# Searching among crystals that contain vanadium for a given density

We look among 11 crystals that contain vanadium for one with a density of 7.50 g/cm³, within 0.10 g/cm³. The candidates are calculated one after the other with MS-PBEl, using VASP. The mean atomic mass is already known for every candidate and is listed in the table below.

| candidate | structure | mean atomic mass (u) |
|---|---|---|
| V2Sn | I4/mmm | 73.5 |
| VMo2N3 | R32 | 47.5 |
| V6SiSn | Pm-3 | 56.6 |
| NbVN2 | P3m1 | 43.0 |
| MgVO2 | C2/m | 26.8 |
| MgVSe2 | C2/m | 58.3 |
| V6CN2 | P-31m | 38.4 |
| VMo3 | Fm-3m | 84.7 |
| VMo | CsCl type | 73.4 |
| V3Mo | Fm-3m | 62.2 |
| TaVAl6 | P4/mmm | 49.2 |

Within crystals that contain vanadium, earlier calculations suggest that a higher mean atomic mass usually comes with a higher density. That tendency guides which candidate is tried next.

Starting with V6CN2, we obtain a density of 6.02 g/cm³. Since the value falls short of the target, the next candidate should have a higher mean atomic mass. This is V6SiSn, at 56.6 u, which yields 6.71 g/cm³. Assuming a straight line through the last two results gives an estimated mean atomic mass of 77.4 u. Of the candidates still open, V2Sn, with 73.5 u, is closest. It gives 7.77 g/cm³. The last two results, taken on a straight line, point to a mean atomic mass of about 69.2 u. We therefore take VMo, whose mean atomic mass of 73.4 u is nearest, and obtain 8.51 g/cm³. The result for VMo moved away from the target, against the rule of thumb, so mean atomic mass is not all that counts. The search goes on. As the result lies above the target, the next choice is V3Mo, with a lower mean atomic mass of 62.2 u. It gives 7.45 g/cm³. Since this agrees with 7.50 g/cm³, the crystal sought has been found, after five runs.